Matching a wanted electronic permittivity within crystals of space group P6_3mc

Which of 11 crystals of space group P6_3mc has an electronic permittivity of 4.19, within 0.20? The electronic permittivity is computed one candidate at a time with PBEsol in the unnamed code. Earlier calculations give the band gap of each candidate:

```
candidate  band gap (eV)
LaTeF              1.455
CuSeCN             1.803
CaAlAsO            2.029
CuCSN              1.866
ZnS                2.102
Al2GaN3            3.142
YAlCO              1.346
ScAl2N3            3.180
TiGeO4             4.400
MgS                3.317
GeSnO4             2.029
```

Earlier results for crystals of space group P6_3mc show that a larger band gap mostly goes with a lower electronic permittivity, which guides the choice here.

TiGeO4 goes first and gives an electronic permittivity of 2.65.

As the value fell short of the target, MgS, whose band gap is smaller at 3.317 eV, was calculated next and gave 4.14.

This crystal fits, so the search stops.